The question was which of 11 crystals of four elements had a formation energy of -1.5828 eV/atom, within 0.0600 eV/atom. The formation energy was calculated for one candidate at a time with PBEsol in Quantum ESPRESSO.

For all candidates, the mean atomic mass was known beforehand:

| candidate | structure | mean atomic mass (u) |
|---|---|---|
| Sr2Ca2As2O | I4/mmm | 60.18 |
| TaPb2BiO6 | P4/mmm | 90.03 |
| Hf3TiC3N | R3m | 79.17 |
| Ca4SbAsSe | P3m1 | 62.28 |
| MgSn2PbO6 | P4/mmm | 56.49 |
| Hf2TiMoO8 | P-4m2 | 52.40 |
| ScInSi2O7 | C2/c | 29.81 |
| Ti2MnCoO6 | R3 | 30.56 |
| AlCuW2O8 | P2 | 48.85 |
| Ca4ZrHf3Te12 | P-1 | 115.91 |
| BaSrCu4O4 | I-4m2 | 54.31 |

In earlier results for crystals of four elements, those with a higher mean atomic mass tended to have a higher formation energy. Candidates were chosen with this in mind.

For the first candidate, Ti2MnCoO6, the result was -2.3121 eV/atom. To raise the value, Sr2Ca2As2O was calculated next, its mean atomic mass being 60.18 u and thus higher. The result was -1.5960 eV/atom. This was the crystal sought, and the search ended after two runs.